### Finding the biaxial strain in the (001) plane that gives HfO2 (rutile) the wanted volume per atom

At which biaxial strain in the (001) plane does the volume per atom of HfO2 (rutile) reach 12.485 Å³, within 0.020 Å³? We answer this with PBEsol calculations in VASP. We can run the calculations only at -0.8, 0, +0.8 and +1.6 %.

We start at 0 % and get 12.336 Å³.

So far the result is too low. We know that stretching a crystal usually gives it more volume, so the next run uses +0.8 % and gives 12.472 Å³.

The result falls within the tolerance, and we stop after two runs.